**SiC (zinc blende): finding the share of C replaced by Ge that gives the wanted longitudinal speed of sound**

The task: find the share of C replaced by Ge at which SiC (zinc blende) has a longitudinal speed of sound of 6.745 km/s, within 0.200 km/s. We use PBEsol in VASP for each run. Pick from 0, 25, 75 and 100 %. Those are the only settings we can run.

At 0 %, the first run gives 12.099 km/s. The first run sat at one end of the settings, and the value was too high. There is nowhere to go but the other way. So the next run uses 75 %, which gives 6.846 km/s. The search ends here, after two runs, since this result meets the target within the tolerance.